# Finding the pressure at which TaSbP2I2 (P-6m2) reaches a target change in volume per atom

At which pressure the change in volume per atom of TaSbP2I2 (P-6m2) comes to −3.3 %, within 0.2 %, is settled here by calculations with PBE+D3(BJ) in VASP. Within this work, runs are possible at 0.5, 1, 1.5 and 2 GPa and at no other settings.

Starting at 1 GPa, the calculation gives −2.6 %. The value is too high. Which way to move is not yet known from one run, so 0.5 GPa is tried next and gives −1.4 %.

Drawing a straight line through the last two results puts the target at about 1.29 GPa, so the next run is at 1.5 GPa, the nearest setting available. It gives −3.7 %. Neither of the adjacent settings 1 GPa and 1.5 GPa meets the tolerance, although the target of −3.3 % lies between their results. The closest result belongs to 1.5 GPa, with −3.7 %. A linear estimate between the two puts the crossing at roughly 1.32 GPa.

In the table below, the runs described above appear in the order in which they were carried out.

```
pressure (GPa)  change in volume (%)
1                               −2.6
0.5                             −1.4
1.5                             −3.7
```